# Finding the biaxial strain in the (010) plane at which MgWO4 (P2/c) reaches a target effective electron mass

We look for the biaxial strain in the (010) plane at which MgWO4 (P2/c) has an effective electron mass of 2.096 mₑ. A difference of 0.030 mₑ is allowed. The runs use r2SCAN in VASP. We can only run the calculation at -3, -2, -1 and 0 %. No other settings are available.

We begin with 0 % and obtain 2.331 mₑ. We started at an extreme setting. The value there is too high. This leaves settings on one side only. Next comes -2 %, with a result of 1.893 mₑ. We draw a straight line through the last two results. It meets the target near -1.1 %. We run at -1 %, the closest setting, and get 2.076 mₑ. The result lies within the tolerance of the target value. We stop.